## Locating a desired longitudinal speed of sound among crystals that contain magnesium

We sought, among 10 crystals that contain magnesium, one with a longitudinal speed of sound of 5.538 km/s, within 0.100 km/s. The longitudinal speed of sound was calculated for one candidate at a time, using LDA in SIESTA. Below, the candidates are listed together with their mean nearest-neighbour distance, taken from earlier calculations.

```
candidate      structure  mean nearest-neighbour distance (Å)
MgCdHgTe3           P3m1                                2.780
MgCu2SiS4          I-42m                                2.214
Mg2SiGeO6           C2/m                                1.870
MgCdTe2            I-42d                                2.759
MgCdGe2As4           I-4                                2.483
SrMg2Bi2           P-3m1                                2.999
MgGa4CdO8          F-43m                                2.000
MgCdHgS3            P3m1                                2.475
Mg2Cu       antifluorite                                2.657
Mg2Pd       antifluorite                                2.680
```

Earlier results for crystals that contain magnesium show that those with a larger mean nearest-neighbour distance mostly have a lower longitudinal speed of sound, and this trend guided the choice of candidates.

The first candidate, MgCdHgTe3, gives a longitudinal speed of sound of 3.232 km/s. Next, MgCu2SiS4 was chosen for its smaller mean nearest-neighbour distance of 2.214 Å, since the previous value was too low. It yields 6.019 km/s. Next, MgCdHgS3 was chosen for its larger mean nearest-neighbour distance of 2.475 Å, since the previous value was too high. It yields 4.148 km/s. With the results in hand and the search rule applied, the wanted crystal is expected to have a mean nearest-neighbour distance between 2.214 Å and 2.475 Å. Among the candidates not yet tried, none lies in that range, and the search therefore ends here. The closest value was found for MgCu2SiS4, namely 6.019 km/s.